# Finding which of the films that contain carbon reach a wanted ionisation energy

This section asks which of 13 films that contain carbon reaches an ionisation energy of 4.68 eV, to within 0.08 eV. Candidates are calculated one by one with HSE06 in VASP. The crystal structures had been relaxed with PBEsol before these calculations.

The table below lists the band gap for each candidate. The values come from earlier calculations.

```
candidate           crystal structure                   film  band gap (eV)
SnC(10-10)                   wurtzite       12.3 Å, H-capped            2.6
Ga2CS(11-20)                      R3m                 10.5 Å            1.9
MgSnCS(11-20)                     R3m                  3.8 Å            1.6
Al4C3(11-20)                     R-3m                  8.3 Å            1.7
CsRb3CuIrC4(11-20)               P3m1                  5.5 Å            0.5
Sc2CS(11-20)                     P3m1                  5.6 Å            1.7
KCaCO3F(11-20)                      –  8 Å, O at the surface            5.5
Al2CS(11-20)                      R3m                  3.4 Å            2.6
Ti2CO2(100)                     I-4m2                  9.8 Å            0.9
SiSnC(11-20)                     P3m1                  3.6 Å            1.8
SiSnC2(11-20)                     R3m                 10.0 Å            1.1
Sc3C2F(11-20)                   P-3m1                  6.6 Å            1.4
TiSiC2(11-20)                  P6_3mc                  8.1 Å            1.4
```

Earlier results for films that contain carbon show that those with a larger band gap mostly have a higher ionisation energy. This guides the choice of candidates. The search starts with Al2CS(11-20), which gives 5.29 eV. Since the result is too high, SiSnC(11-20) is chosen next for its smaller band gap of 1.8 eV. It yields 5.55 eV. The result for SiSnC(11-20) moved away from the target, against the rule of thumb. The band gap is therefore not all that counts. Since the result is too high, Ti2CO2(100) is chosen next for its smaller band gap of 0.9 eV. It yields 4.68 eV. This value is within the tolerance. The search thus ends after three runs with this crystal.